## Finding the biaxial strain in the (001) plane that gives PbClF (P4/nmm) a set mean nearest-neighbour distance

LDA calculations in SIESTA are used to find the biaxial strain in the (001) plane at which PbClF (P4/nmm) has a mean nearest-neighbour distance of 2.6651 Å, to within 0.0010 Å. The available settings are -2.25, -1.5, -0.75 and 0 %, and no runs can be made at other values.

First run at −2.25 %: 2.6590 Å. The value so far is too low. Since stretching a crystal usually moves its atoms apart, the next setting is −1.5 %, which gives 2.6657 Å. This meets the target within the tolerance, and no further runs are needed. Between the runs, an interpolation puts exactly 2.6651 Å at about −1.567 %.